The aim is a mean nearest-neighbour distance of 2.773 Å for CuAgAu2Sn2 (Cmcm), within 0.001 Å, and the setting to vary is the biaxial strain in the (001) plane. Each run is a PBE calculation in VASP 6.6.1. The runs I have available cover -1.2, 0, +1.2 and +2.4 % and nothing in between.

To start, I take 0 % and get 2.758 Å. The current result is too low. I use the fact that stretching a crystal usually moves its atoms apart, so +1.2 % is the natural next step. It gives 2.767 Å. Drawing a straight line through the last two results, I expect the target near +2.0 %. I take the closest available setting, +2.4 %, and get 2.773 Å. The result lies within the tolerance of the target, so I am done after three runs.